Our task is to find, among 11 crystals of space group P-4m2, a crystal with a minimum direct gap of 0.80 eV, within 0.06 eV. Each candidate is calculated in turn with LDA, using Quantum ESPRESSO 7.5. The geometries entering these calculations come from a prior relaxation with PBEsol. The mean atomic mass of each candidate is known beforehand and is listed below.

```
candidate,mean atomic mass (u)
HfSiO4,45.1
AlInAs2,72.9
ZrSO,46.4
Li12CrMoN8,15.6
HfSnO4,60.2
HfGeO4,52.5
YNbO4,41.0
HfSn3O8,55.2
GaInP2,61.6
GaAlAs2,61.6
ScNbO4,33.6
```

Within crystals of space group P-4m2, earlier results show that a smaller minimum direct gap is mostly found together with a higher mean atomic mass, and we let this guide the choice. Beginning with HfGeO4, we find a minimum direct gap of 1.11 eV. Since the result is too high, GaInP2 comes next. Its mean atomic mass of 61.6 u is higher. The calculation gives 0.77 eV. That falls within the tolerance, so the search ends here with this crystal after two runs.